We look for the pressure that brings the lattice parameter a of In4As3P (R3m) to 4.2309 Å, to within 0.0040 Å, calculating with GFN1-xTB in tblite 0.8.0. Only the settings 0, 1, 2 and 4 GPa were available for the calculations.

We start at 1 GPa, which gives 4.2519 Å.

The value so far is too high. Since pressure usually shortens the lattice parameters, the next setting should lie on the side that corrects this, so we try 2 GPa, which gives 4.2292 Å.

The result is within the tolerance, so the search is complete after two runs in total.